Finding the thickness of a film with (110) faces that gives FeNi (P4/mmm) a target net spin moment per atom

We want the net spin moment per atom of FeNi (P4/mmm) to come to 1.844 μB, give or take 0.006 μB, and we look for the thickness of a film with (110) faces that does this. Each run is a PBE calculation in SIESTA. The available settings are 3.6, 5.3, 7.1 and 8.9 Å, and no others can be used for a run.

The first run, at 7.1 Å, gives 1.751 μB. The result falls short of the target. To see which way to go, we make a second run at 3.6 Å, giving 1.847 μB. With this, we are within the tolerance of the target, and no further runs are needed.